Finding the pressure at which K (bcc) has a desired Fermi velocity

The aim was to find the pressure at which K (bcc) attained a Fermi velocity of 8.14 ×10⁵ m/s within 0.02 ×10⁵ m/s. Calculations were performed with PBEsol in ABINIT. Only the settings 0, 1, 2 and 3 GPa were available for the calculations.

The search began at 0 GPa, which gave 8.37 ×10⁵ m/s. An extreme setting was used first, and its result was too high. This left settings on one side only. Of these, 2 GPa was calculated next, with a result of 8.15 ×10⁵ m/s. The target of 8.14 ×10⁵ m/s was thus met within the tolerance, and no further runs were made.